Calculations with CHGNet 0.3.0+D3(BJ) in the chgnet package, carried out for one candidate at a time, are used to find which of 11 point defects in crystals that contain tin has a change in volume per atom of 4.69 % within 0.10 %.

The table below lists the distance to the site's neighbours of each candidate, taken from earlier calculations.

| candidate | crystal structure | defect | mean distance to neighbours (Å) |
|---|---|---|---|
| Cu2ZnSnS4 | I-4 | Bi-doped, cell of 40 atoms | 2.64 |
| Sn4Se3S5 | P3m1 | 25% Bi | 2.90 |
| SiSn | P3m1 | 8.33% Al | 2.64 |
| TiSnS4 | P-3m1 | Se-doped, cell of 24 atoms | 2.56 |
| HfSnSe4 | P-3m1 | Br-doped, cell of 24 atoms | 2.92 |
| Sn4Se5S3 | Cm | Cl-doped, cell of 24 atoms | 2.75 |
| ZnSnSe2 | R3m | 25% Al | 2.36 |
| SnSeS | C2/m | 12.5% Nb | 2.56 |
| ZrSnS4 | P3m1 | 25% Sb | 2.97 |
| Ge3Sn3N8 | Pm | Al-doped, cell of 28 atoms | 1.88 |
| HfSnSe3S | P3m1 | As-doped, cell of 24 atoms | 2.69 |

Earlier results for point defects in crystals that contain tin show that those with a larger distance to the site's neighbours mostly have a larger change in volume per atom. This trend guides the choice of candidates.

1. The first candidate is Al-doped Ge3Sn3N8, with a change in volume per atom of −0.68 %.
2. This is too low, so a crystal with a larger distance to the site's neighbours is taken next: Sn4Se3S5 with 25% Bi, whose distance to the site's neighbours is 2.90 Å. It gives 1.85 %.
3. A result below the target calls for a crystal with a larger distance to the site's neighbours. The next candidate, ZrSnS4 with 25% Sb (2.97 Å), gives 4.65 %.

This crystal is therefore the one sought, and the search ends.